Selecting from crystals of the Cu3Au type by density

Calculations with PET-OMAD-S in UPET are used to find which of 12 crystals of the Cu3Au type has a density of 7.742 g/cm³. Candidates are taken one by one, and a deviation of up to 0.600 g/cm³ is accepted.

The mean atomic mass is already known for every candidate:

| candidate | mean atomic mass (u) |
|---|---|
| Rh3Ir | 125.24 |
| CdAu3 | 175.83 |
| Nb3Sn | 99.36 |
| Ba3Ca | 113.02 |
| AgPt3 | 173.28 |
| CuPt3 | 162.20 |
| HfTi3 | 80.52 |
| Li3Ag | 32.17 |
| HfAl3 | 64.86 |
| AuPt3 | 195.55 |
| V3Cu | 54.09 |
| AlPb3 | 162.15 |

Among crystals of the Cu3Au type, a higher mean atomic mass mostly goes with a higher density, according to earlier results. The search uses this as a guide.

The search starts with AgPt3, which gives 18.866 g/cm³.

The value lies above the target, so the next candidate needs a lower mean atomic mass. HfTi3, with 80.52 u, gives 7.485 g/cm³.

This crystal is the one that was looked for, and the search ends after two runs.